To find which of 14 crystals of three elements reaches a band gap of 2.938 eV within 0.100 eV, the candidates are calculated in turn with LDA in ABINIT 10.8.3.

The following table gives the mean nearest-neighbour distance of the candidates, as obtained in earlier calculations.

```
candidate              mean nearest-neighbour distance (Å)
AlAgO2 (P6_3/mmc)                                     1.94
TaAlPt (half-Heusler)                                 2.58
InAgO2 (P6_3/mmc)                                     2.06
KCdBi (P4/nmm)                                        3.16
Ga2CO (P-6m2)                                         1.99
AlBN2 (P-4m2)                                         1.68
GeSnO4 (Cmmm)                                         1.91
BiAsO4 (I4_1/a)                                       1.81
LiSc3Pd4 (Im-3m)                                      2.74
LiGaC (half-Heusler)                                  2.11
GaIn3As4 (P-4m2)                                      2.55
Hf3TiO8 (Pmmm)                                        2.01
LiNi2Si (Heusler)                                     2.34
TiMoN2 (P-6m2)                                        2.12
```

Earlier results for crystals of three elements show that those with a larger mean nearest-neighbour distance mostly have a smaller band gap. The next candidate is chosen with this in mind.

For the first candidate, GeSnO4, the calculation gives 1.235 eV.

The result is below the target. The search therefore moves to a crystal with a smaller mean nearest-neighbour distance, AlBN2 (1.68 Å), which gives 3.026 eV.

With this result inside the tolerance, the crystal is identified, and the workflow stops after two runs.